### Finding the strain along [0001] under uniaxial stress that gives NaInO2 (R-3m) a chosen volume per atom

In this search, the setting that changes is the strain along [0001] under uniaxial stress, and the goal is a volume per atom of 12.40 Å³ for NaInO2 (R-3m), within 0.01 Å³. All runs use PBEsol in ABINIT. It helps to keep in mind that the calculations cover just -2.25, -1.5, -0.75 and 0 %, and nothing beyond these settings.

A first calculation at -1.5 % yields 12.34 Å³.
With the current result too low, physics offers a clear hint: stretching a crystal usually gives it more volume. Following that hint, the search moves to -0.75 %, which gives 12.40 Å³.
This is close enough to the target of 12.40 Å³, so the search stops after two runs.